The task was to identify, among 9 crystals of the CsCl type, a crystal with a Drude plasma energy of 9.25 eV ± 0.07 eV. I calculated candidates one by one using SCAN in VASP.

From earlier calculations I already have the volume per atom for every candidate, as shown in the following table.

```
candidate	volume per atom (Å³)
TaMo	16.38
WMo	15.57
VCr	11.98
AuIr	15.30
TaW	16.41
TaNb	17.67
ReW	15.05
AlIr	12.99
AlNi	11.64
```

To choose among the candidates, I rely on earlier results for crystals of the CsCl type, which show that those with a larger volume per atom mostly have a higher Drude plasma energy.

I began with AlNi, whose Drude plasma energy I calculated as 7.40 eV. Since the value falls short of the target, I took AuIr, whose volume per atom is larger at 15.30 Å³. The result was 7.86 eV. To bring the value up, I picked TaNb, with a larger volume per atom (17.67 Å³), and got 9.22 eV. With this result inside the tolerance, I have found the crystal, after three runs.